This workflow searches 10 crystals that contain tantalum for one whose shear modulus equals 102.05 GPa to within 6.00 GPa, calculating candidates one after another with PET-OMAD-S in UPET 0.3.1.

For each candidate, the mean nearest-neighbour distance is known from previous calculations. The values are as follows.

```
candidate   structure  mean nearest-neighbour distance (Å)
Ta3Mo3CN5          P2                                 2.18
TaSiAs         P4/nmm                                 2.60
ScTaGa2Si2         C2                                 2.66
TaNbC2         P4/nmm                                 2.20
TaGe        rock salt                                 2.60
HfTiTa2Si8         Pm                                 2.51
Ti3Ta3Si2B       P31m                                 2.50
Ti3TaC4         Pm-3m                                 2.17
Ta2VB6           R-3m                                 1.95
HfTaN2          P-3m1                                 2.24
```

The choice is guided by earlier results for crystals that contain tantalum, where the shear modulus is mostly lower when the mean nearest-neighbour distance is larger.

The search starts with TaGe, and the calculation gives 49.23 GPa. Since the result lies below the target, a crystal with a smaller mean nearest-neighbour distance is taken next: Ti3Ta3Si2B, at 2.50 Å, which gives 105.97 GPa. Since the result lies within the tolerance around the target of 102.05 GPa, this crystal is the one sought, and the search is complete.